**Finding the biaxial strain in the (001) plane that gives Li2CuSb (F-43m) the wanted mean nearest-neighbour distance**

The task is to find out at which biaxial strain in the (001) plane the mean nearest-neighbour distance of Li2CuSb (F-43m) equals 2.7054 Å, within 0.0010 Å, using calculations with PBEsol in GPAW. For this question, the runs are limited to -1, 0, +1 and +2 %. Other settings cannot be computed here.

At 0 %, the first calculation gives 2.7124 Å.

The value so far is too high. Since stretching a crystal usually moves its atoms apart, the next run uses −1 %, and it gives 2.7052 Å.

We have hit the target of 2.7054 Å closely enough, so no more runs are needed. In total the search took two runs.

Interpolating between the runs, the value would be exactly 2.7054 Å at about −0.97 %.